### MgBeO2 (P3m1): setting the electron affinity by changing the thickness of a film with (11-20) faces

This search looks for the thickness of a film with (11-20) faces at which the electron affinity of MgBeO2 (P3m1) comes to 2.556 eV, within 0.020 eV. Each run uses LDA in GPAW 26.7.0. These calculations start from structures relaxed with a different method, PBEsol. Only the values 4.5, 7.5, 10.5 and 13.5 Å can be sampled in the calculations.

The search begins at 7.5 Å, which gives 2.253 eV. The result is below the target. A single run cannot show the direction, so the next run is at 4.5 Å. It gives 2.545 eV. This value is close enough to the target. The search is complete after two runs.